### Matching a prescribed effective hole mass within a set of crystals that contain scandium

Using VASP 6.6.1 with LDA, effective hole mass is calculated candidate by candidate to find which of 10 crystals that contain scandium reaches 1.57 mₑ within 0.04 mₑ.

From earlier calculations, the band gap of every candidate is already known and is given in the following table.

| candidate | band gap (eV) |
|---|---|
| ScAlGa2Se6 (R3) | 0.6 |
| Lu2ScGaS6 (P-6m2) | 0.6 |
| Sc6GaInN8 (Immm) | 0.5 |
| Sc3AlInN5 (R3m) | 0.8 |
| Sc2TiZnO6 (R3) | 3.2 |
| ScAlBi2O6 (P-6m2) | 1.1 |
| ScGaN2 (Cm) | 2.0 |
| YScIn2N4 (P4mm) | 0.4 |
| Y2Sc6AlInN10 (P1) | 0.4 |
| Lu2ScAlO6 (P-6m2) | 3.0 |

Guided by earlier results for crystals that contain scandium, in which a larger band gap mostly accompanies a larger effective hole mass, the search picks candidates accordingly. We begin with ScAlGa2Se6, obtaining 0.79 mₑ. Next is Lu2ScAlO6, whose band gap of 3.0 eV is larger. Its result is 1.30 mₑ. A larger band gap is needed, and Sc2TiZnO6 (3.2 eV) is calculated next, returning 1.57 mₑ. Since this agrees with the target of 1.57 mₑ, the search ends with this crystal.